## Searching among crystals of space group P2_1/m for a crystal with a target longitudinal speed of sound

The task is to find, among 13 crystals of space group P2_1/m, one with a longitudinal speed of sound of 6.763 km/s ± 0.100 km/s. Candidates are calculated one after another with PET-MAD-S 1.6 in UPET 0.3.1.

Earlier calculations give the volume per atom for every candidate, as the following table shows.

| candidate | volume per atom (Å³) |
|---|---|
| SrSeO3 | 15.3 |
| Ba2Cd2BiAsF2 | 25.1 |
| TiIrSi2 | 14.1 |
| Ba2BrClF2 | 24.5 |
| CaPbF4 | 14.3 |
| Sb2Te2S | 32.0 |
| ZrTi3Si4 | 15.6 |
| Al2AsP | 22.5 |
| ZrHfTiN3 | 11.1 |
| Ba2HI2F | 29.1 |
| Cd2SnS3 | 21.6 |
| Ti2AlCu | 15.2 |
| CuAg2Sn | 17.3 |

Among crystals of space group P2_1/m, a larger volume per atom has mostly gone together with a lower longitudinal speed of sound in earlier results. The search uses this as a guide. Starting with SrSeO3, the calculated longitudinal speed of sound is 4.566 km/s. Since the value is too low, the next crystal should have a smaller volume per atom. The choice is ZrHfTiN3, at 11.1 Å³, and it yields 6.756 km/s. The deviation is within the tolerance. The crystal sought has therefore been found after two runs.